Sought is the share of Cd replaced by Zn that brings the volume per atom of CdS (wurtzite) to 25.0 Å³, to within 0.3 Å³, as calculated with PBE in VASP 6.6.1. Runs can be done only at 0, 16.7, 66.7, 83.3 and 100 %.

Starting at 83.3 %, the result is 21.1 Å³.

Too low so far. A second run at 16.7 %, needed to see the direction, gives 25.0 Å³. Since this lies within the tolerance of the target value, no further runs are needed.